Which pressure gives SnPb2Se3 (P-3m1) a density of 7.77 g/cm³, within 0.03 g/cm³? Runs with PBE in the unnamed code settle it. Only 0, 1, 2, 3 and 4 GPa are available as settings for the runs.

At 0 GPa, the first result is 7.27 g/cm³. So far the result is too low, and pressure raises the density. The search therefore moves to 2 GPa and obtains 7.56 g/cm³.

A straight line through the last two runs reaches the target near 3.4 GPa. The nearest available setting is 3 GPa, which gives 7.69 g/cm³. From a straight line through the last two points, the target lies at about 3.6 GPa. At 4 GPa, the nearest available setting, the run gives 7.82 g/cm³. Neither 3 GPa nor 4 GPa, two neighbouring settings, gives a result within the tolerance, although 7.77 g/cm³ lies between their results. 4 GPa comes closest with 7.82 g/cm³. The interpolated setting is about 3.6 GPa.